### Finding the pressure that gives LaAgSb2 (P4/nmm) a chosen density

We seek the pressure at which LaAgSb2 (P4/nmm) has a density of 8.83 g/cm³, to within 0.04 g/cm³. The answer comes from PET-OMAD-S calculations run in UPET. Calculations are available only at 0, 2, 4 and 8 GPa.

A first run at 0 GPa gives 7.99 g/cm³. So far the value is too low. The relevant fact is that pressure raises the density. Accordingly, 2 GPa is tried next. Its result is 8.22 g/cm³. A linear estimate based on the two most recent runs gives about 7.3 GPa. The nearest setting available is 8 GPa, and the result there is 8.84 g/cm³. This meets the target of 8.83 g/cm³ within the tolerance. Three runs were needed in total.

The following table summarizes every run in chronological order.

```
pressure (GPa),density (g/cm³)
0,7.99
2,8.22
8,8.84
```